# Required biaxial strain in the (001) plane for a target volume per atom in TiN (rock salt)

For TiN (rock salt), which biaxial strain in the (001) plane gives a volume per atom of 9.11 Å³ within 0.01 Å³? Calculations with GFN1-xTB in tblite answer this. Results can be obtained only for -0.75, 0, +0.75 and +1.5 %.

First run, at +1.5 %: 9.34 Å³. The last result was too high. The next step follows because stretching a crystal usually gives it more volume. It is 0 %, which gives 9.19 Å³. A straight line through the last two runs reaches the target at about −0.80 %. The nearest available setting is −0.75 %. It gives 9.11 Å³. This falls within the tolerance, and the search is done.